The task is to find the thickness of a film with (001) faces at which FeB (Pnma) has a net spin moment per atom of 0.760 μB, to within 0.010 μB. Calculations with PBEsol, run in VASP, are used for this. For this question, the available settings are 4, 5.9, 7.9 and 9.9 Å only.

At 7.9 Å, the starting point, the result is 0.796 μB. The result exceeds the target, but from one run alone the direction of change is unknown. A second run at 9.9 Å gives 0.761 μB. The result lies within the tolerance of the target value, and the search stops after two runs.